Find the strain along [001] under uniaxial stress for which the uniaxial stress of Sc2Ni2Sn (P4/mbm) is 0.598 GPa, to within 0.100 GPa. The uniaxial stress comes from PBE calculations in VASP. The available settings are -1.5, -0.75, +0.75 and +1.5 %. There are no runs at any other setting.

Starting point: -1.5 %, which gives -1.048 GPa.

We know that more stretching needs more tensile stress. With the current value too low, that points to +0.75 %, and the run there gives 0.574 GPa. Inside the tolerance. The search finishes after two runs.